We searched 10 crystals of space group Cmmm for a density of 16.152 g/cm³ (within 0.300 g/cm³). The density of each candidate was computed in turn with vdW-DF-C09 in SIESTA.

We start from the mean atomic mass, known in advance for all candidates:

| candidate | mean atomic mass (u) |
|---|---|
| CoCu | 61 |
| TiSO | 32 |
| NbSO | 47 |
| HfMo3N4 | 65 |
| AlCu | 45 |
| Ca4ZnCdN4 | 39 |
| CuIr | 128 |
| Zr3HfN4 | 64 |
| RuSO | 50 |
| WSO | 77 |

Among crystals of space group Cmmm, a higher mean atomic mass has mostly gone together with a higher density in earlier results. This trend guides which candidate we try next. The first candidate is TiSO, with a density of 3.793 g/cm³. The value lies below the target, so we move to CuIr, whose higher mean atomic mass of 128 u should help. It gives 16.020 g/cm³. The result falls within the tolerance, so this is the crystal the search was after.